Runs with PBEsol in GPAW are used to find the biaxial strain in its plane at which the effective electron mass of Mo2SeS3 (single layer) equals 0.43 mₑ within 0.01 mₑ. Calculations are available only at the following settings: 0, +0.5, +1 and +2 %.

The search begins at 0 %, with a result of 0.53 mₑ. Starting at an extreme setting gave a value above the target. The remaining candidates therefore all lie on one side, and +1 % is tried next. The result is 0.47 mₑ. From the last two runs, a linear estimate gives about +1.67 %. The closest available setting, +2 %, yields 0.43 mₑ. The result is close enough to the target of 0.43 mₑ, and the search stops here.